# Search over pressure for a target density of CdO (CsCl type)

Goal: a density of 9.456 g/cm³ (tolerance 0.030 g/cm³) for CdO (CsCl type), by adjusting the pressure. Method: vdW-DF-cx in Quantum ESPRESSO 7.5. My runs are restricted to a fixed set of settings, namely 0, 3, 6 and 12 GPa.

Starting point: 0 GPa, result 8.842 g/cm³. So far the result is too low. It is known that pressure raises the density. On that basis I continued with 3 GPa, which gave 9.011 g/cm³. A straight line through the last two runs reaches the target at about 10.9 GPa. The nearest available setting is 12 GPa, which gave 9.456 g/cm³. The result lies within the tolerance of the target, so no further runs are needed.